### Which biaxial strain in the (001) plane gives Fe2Co2NiPt (P4mm) the density we want?

The goal is to find the biaxial strain in the (001) plane that brings the density of Fe2Co2NiPt (P4mm) to 10.860 g/cm³, with a tolerance of 0.010 g/cm³. Each run is a MACE-MPA-0 calculation in MACE 0.3.16. In this exercise, calculations are limited to -2.4, -1.2, 0, +1.2 and +2.4 %.

The first run, at 0 %, gives 10.918 g/cm³.
The current value is too high. We know that stretching a crystal usually lowers its density. That points to +1.2 % as the next setting, and it gives 10.853 g/cm³.
We are within the tolerance now, so the search stops here after two runs.
For exactly 10.860 g/cm³, interpolating between the runs gives a setting of about +1.07 %.